### Finding the biaxial strain in the (001) plane at which Nb2MnSi6 (C222) has the wanted volume per atom

Using MACE-MPA-0 in MACE 0.3.16, we search for the biaxial strain in the (001) plane that brings the volume per atom of Nb2MnSi6 (C222) to 14.40 Å³, accepting any result within 0.03 Å³. We can run the calculation at 0, +1, +2 and +3 %, but not at settings between these values.

A first run at +2 % yields 14.20 Å³.

Our current value was too low. Physics helps here: stretching a crystal usually gives it more volume. That fixes the side of the next setting, +3 %, and the run there gave 14.40 Å³.

The value is within the tolerance, and we stopped the search at this point, after two runs in total.